### Finding a suitable formation energy among crystals that contain calcium

Which of 11 crystals that contain calcium has a formation energy of -0.446 eV/atom, within 0.090 eV/atom? To answer this, we calculate the formation energy with PBE in Quantum ESPRESSO, one candidate at a time. Earlier calculations already give the volume per atom of each candidate, as listed in the table below.

| candidate | volume per atom (Å³) |
|---|---|
| Ca2TiRuO6 (I4/m) | 11.6 |
| Ca4ZnO5 (I4/mmm) | 13.3 |
| Ca2TiSnO6 (P4/mmm) | 12.5 |
| Ca2CdGe (Fmmm) | 25.6 |
| CaZrBi2 (R-3m) | 30.2 |
| Ca3PCl3 (Pm-3m) | 26.6 |
| Ba2CaZr3O9 (Amm2) | 14.9 |
| CaRhSO2 (P4/mmm) | 15.2 |
| Ca3GeN (Pm-3m) | 22.4 |
| CaLaGaO4 (I4mm) | 13.1 |
| CaZrSi2Ge2 (Imm2) | 20.3 |

The choice is guided by earlier results for crystals that contain calcium. In these, a larger volume per atom mostly comes with a higher formation energy. The first candidate is Ca3GeN, with a formation energy of -0.742 eV/atom. That is too low, so the next candidate should have a larger volume per atom: Ca2CdGe, at 25.6 Å³. It gives -0.467 eV/atom. With this result the search ends: this crystal is the one that was looked for.